Target: a minimum direct gap of 2.173 eV for PbTiO3 (I4/m), within 0.007 eV. To get there, the biaxial strain in the (001) plane is changed and each run is calculated in GPAW with PBEsol. Calculations are limited to 0, +0.75, +1.5 and +2.25 %.

First run at 0 %: 2.118 eV. With the first run at the end of the range and the result too low, the search can only go one way. +1.5 % comes next and gives 2.193 eV. Straight-line estimate: +1.10 %. The run at +0.75 %, nearest to it, yields 2.156 eV. Neighbouring settings +0.75 % and +1.5 % bracket 2.173 eV, and neither result is within the tolerance. So no setting is found. +0.75 % comes closest with 2.156 eV. Interpolating linearly gives about +1.09 % for the target.